At what pressure does the change in volume per atom of HgO (rock salt) come to -7.0 %, within 0.3 %? To answer this, we ran calculations with r2SCAN in VASP at a sequence of settings. The set of settings we were able to run comprises 4, 8, 12 and 16 GPa and nothing else.

The first run, at 8 GPa, gave -5.1 %.

That was higher than wanted, but one run could not show which way to go, so we probed at 12 GPa as well and found -7.1 %.

Since this is within the tolerance, the search was complete.

An interpolation between the runs puts the setting for exactly -7.0 % at roughly 11.80 GPa.